## Search for the share of Ni replaced by Pd that gives FeNiB2 (Pmn2_1) the wanted density

Using the unnamed code with r2SCAN, a series of runs for FeNiB2 (Pmn2_1) was made to locate the share of Ni replaced by Pd that gives a density of 8.5 g/cm³ to within 0.1 g/cm³. Runs are restricted to 0, 25, 75 and 100 %.

The search begins at 75 %, where the result is 8.2 g/cm³. A second run at 0 % is needed, since the first value lies below the target and says nothing about the direction. It returns 7.3 g/cm³. Reversing direction after the last step, the calculation at 100 % gives 8.5 g/cm³. With this value inside the tolerance, the search is complete.

Listed in the following table, in the order in which they were carried out, are all runs described above.

| share replaced (%) | density (g/cm³) |
|---|---|
| 75 | 8.2 |
| 0 | 7.3 |
| 100 | 8.5 |